# Search among crystals of space group C2 for a given band gap

10 crystals of space group C2. Looking for a band gap of 3.242 eV (within 0.200 eV). One calculation per candidate, PBE in the unnamed plane-wave code. Candidates and their mean atomic mass, known in advance:

| candidate | mean atomic mass (u) |
|---|---|
| Si3Se2O4 | 34.0 |
| Si2SnO6 | 30.1 |
| CuAuSn4Bi4 | 157.1 |
| Zr2GeO6 | 39.0 |
| Fe3RuN | 56.5 |
| Ge3Se2O4 | 48.9 |
| BaNaAgSnSe4 | 87.8 |
| Sn3Se2O4 | 64.2 |
| Si3GeO8 | 23.7 |
| CsNiAs2Te7 | 112.2 |

We pick using a trend seen before in crystals of space group C2. Those with a higher mean atomic mass mostly have a smaller band gap. The trend is not assumed beyond crystals of space group C2.

Began with Ge3Se2O4, which gives 1.008 eV. This is below the target, so a crystal with a lower mean atomic mass is next: Si3GeO8, with 23.7 u. It gives 4.651 eV. Linear estimate: mean atomic mass near 33.4 u. Nearest remaining candidate is Si3Se2O4, at 34.0 u. Got 2.509 eV. Linear estimate for mean atomic mass: 30.5 u. Si2SnO6 is closest among those left, with 30.1 u. Value 3.266 eV. That matches the target of 3.242 eV. This is the crystal we looked for.